Calculations with r2SCAN+SOC in the unnamed code show at which pressure the lattice parameter c of InBiS2 (P-6m2) comes to 8.7477 Å, within 0.0070 Å. The calculations can be done at 0, 1.5, 3 and 6 GPa only.

We start at 0 GPa. The result is 8.8477 Å.

The current result is too high. Because pressure usually shortens the lattice parameters, the search turned to 3 GPa, which gave 8.7492 Å. This matches the target within the tolerance, so the search ends after two runs.